Runs with PBEsol in Quantum ESPRESSO determine at which pressure the lattice parameter c of LaYIn2O6 (P3m1) comes to 11.1723 Å, within 0.0200 Å. Calculations can be run at 0, 3, 6 and 9 GPa only.

Starting at 3 GPa gives 11.4414 Å.

The current value is too high. It is known that pressure usually shortens the lattice parameters. The next setting is therefore 6 GPa, giving 11.3058 Å.

Taking the last two runs as a straight line, the target falls at about 9.0 GPa. The closest setting available, 9 GPa, yields 11.1802 Å.

The result is within the tolerance, and the search stops.